### Which of the crystals that contain scandium meets a target minimum direct gap?

The aim is to identify, from 10 crystals that contain scandium, a crystal whose minimum direct gap equals 0.53 eV with a tolerance of 0.09 eV. Candidates are calculated one after another with PBE+D3(BJ) in the unnamed code.

Previously computed values of the mean nearest-neighbour distance are collected for all candidates in the following table.

| candidate | mean nearest-neighbour distance (Å) |
|---|---|
| ScInTe3 (P3m1) | 2.80 |
| Sc2O3 (Fdd2) | 2.06 |
| ScGaN2 (P-4m2) | 2.01 |
| ScInS3 (P3m1) | 2.46 |
| Sc2Br3F3 (R3) | 2.28 |
| Sc2TeSeS (R3m) | 2.63 |
| ScAlTe3 (P3m1) | 2.75 |
| ScInCS (P3m1) | 2.21 |
| ScInSe3 (P3m1) | 2.59 |
| ScBiTe2Se (R3m) | 2.89 |

Among crystals that contain scandium, previous calculations show that a larger mean nearest-neighbour distance generally accompanies a smaller minimum direct gap. The selection is informed by this correlation.

1. ScInCS is calculated first and gives 1.12 eV.
2. As this exceeds the target, a crystal with a larger mean nearest-neighbour distance is chosen next: ScInS3, with 2.46 Å, which gives 1.69 eV.
3. ScInS3 does not follow the expected trend, as its result lies further from the target. Evidently the mean nearest-neighbour distance is not decisive on its own, and further candidates are calculated. Since the result lies above the target, the next candidate should have a larger mean nearest-neighbour distance. The choice is ScInTe3 (2.80 Å), giving 0.54 eV.

After three runs, ScInTe3 is found to give 0.54 eV, within tolerance of the target.